Selecting a crystal from crystals of three elements by its volume per atom

Which of 12 crystals of three elements has a volume per atom of 14.3 Å³, to within 0.4 Å³? To answer this, the volume per atom is calculated candidate by candidate with SevenNet-l3i5, using SevenNet 0.13.0. The following table lists the mean atomic mass of each candidate, which is already known.

```
candidate	mean atomic mass (u)
MoTeO6 (P2_1/m)	39.9
Hf2TiN3 (P-3m1)	74.5
In2CO (R-3m)	64.4
Li2PtSb (F-43m)	82.7
TiNiSi2 (Pmn2_1)	40.7
Na2PtH6 (Fm-3m)	27.5
La2ScIn9 (P-3m1)	113.0
CuPtSb (half-Heusler)	126.8
LiHg3O2 (R-3m)	106.8
Si7PbC8 (P3m1)	31.2
InAuO (Cmme)	109.3
AlIn6N7 (C2/m)	58.1
```

Earlier results for crystals of three elements show that those with a higher mean atomic mass mostly also have a larger volume per atom, and this guides the choice of the next candidate.

The search starts with Li2PtSb, whose volume per atom is calculated to be 16.1 Å³. Because the last result is too high, we move to In2CO, whose mean atomic mass of 64.4 u is lower. The calculation yields 14.0 Å³. The crystal therefore matches the target within the tolerance and is the one the search was looking for.